Tuning the density of Re (hcp) through the pressure

Sought is the pressure at which Re (hcp) has a density of 21.324 g/cm³ (within 0.040 g/cm³). Calculations with PET-MAD-S 1.6 in UPET 0.3.1 are used for this. Only the settings 0, 2.5, 5, 7.5 and 10 GPa can be used for the runs.

The search is started at 0 GPa, where 20.997 g/cm³ results.

Because pressure raises the density, a value that is too low indicates on which side the next setting should lie. The setting 2.5 GPa was taken and yielded 21.210 g/cm³.

The last two runs are joined by a straight line, which meets the target at about 3.8 GPa. The nearest setting, 5 GPa, gives 21.422 g/cm³.

No available setting gives a result within the tolerance. The target of 21.324 g/cm³ lies between the results for the neighbouring settings 2.5 GPa and 5 GPa, but neither result is close enough. The closest is 5 GPa, with 21.422 g/cm³. A straight line between the two results reaches 21.324 g/cm³ at about 3.8 GPa.